We searched for the strain along [100] under uniaxial stress that gave Ta3Nb3Ga2 (Pmm2) a mean nearest-neighbour distance of 2.5907 Å, within 0.0020 Å. The calculations used PBEsol in VASP. The available settings were -3, -2, -1 and 0 %. No others could be used.

A first run at 0 % came out at 2.6119 Å. So far the result was too high. It is known that stretching a crystal usually moves its atoms apart. That pointed to -2 % as the next setting. The run gave 2.5897 Å. The result was close enough to the target of 2.5907 Å. The search ended after two runs.